This search looks for the strain along [11-20] under uniaxial stress at which Al4NiPt3 (R3) reaches a density of 10.85 g/cm³, within 0.01 g/cm³. I ran the calculations with PBE in VASP 6.6.1. My runs are restricted to a fixed set of settings, namely -1.5, 0, +1.5 and +3 %.

The first run, at 0 %, gave 10.91 g/cm³. The last value was too high. Because stretching a crystal usually lowers its density, I chose +1.5 % for the next run, and it gave 10.85 g/cm³. The result lies within the tolerance of the target, so no further runs are needed.